The aim is to find which of 11 crystals that contain zinc has a band gap of 0.4 eV, to within 0.1 eV. The band gap is calculated for one candidate at a time with PBE in Quantum ESPRESSO. Structural relaxation was carried out separately, with PBEsol, before these values were calculated.

Known values of mean atomic mass for the candidates are as follows.

```json
[
  {"candidate": "ZnSiN2", "structure": "P3m1", "mean atomic mass (u)": 30},
  {"candidate": "ZnAs2", "structure": "I4_122", "mean atomic mass (u)": 72},
  {"candidate": "ZnSiN2", "structure": "R3m", "mean atomic mass (u)": 30},
  {"candidate": "ZnHgTeSe", "structure": "P3m1", "mean atomic mass (u)": 118},
  {"candidate": "Zr4ZnPt", "structure": "C2/m", "mean atomic mass (u)": 104},
  {"candidate": "MgZn2O3", "structure": "P6_3mc", "mean atomic mass (u)": 34},
  {"candidate": "Mg2ZnHgTe3Se", "structure": "Pm", "mean atomic mass (u)": 97},
  {"candidate": "ZnCdSe2", "structure": "P3m1", "mean atomic mass (u)": 84},
  {"candidate": "ZnNiCuAu", "structure": "F-43m", "mean atomic mass (u)": 96},
  {"candidate": "ZnSe", "structure": "wurtzite", "mean atomic mass (u)": 72},
  {"candidate": "ZnIn4NiO8", "structure": "F-43m", "mean atomic mass (u)": 51}
]
```

For crystals that contain zinc, previous results suggest that the band gap is mostly smaller when the mean atomic mass is higher, and the candidates are chosen with this in mind.

The first calculation, for ZnHgTeSe, gives a band gap of 0.0 eV. This is too low, so a crystal with a lower mean atomic mass is tried next: ZnNiCuAu, whose mean atomic mass is 96 u. It gives 0.0 eV. As the result is too low, the search moves to a lower mean atomic mass, choosing ZnAs2 (72 u). This gives 0.4 eV. With this result the crystal sought has been found, and the search ends.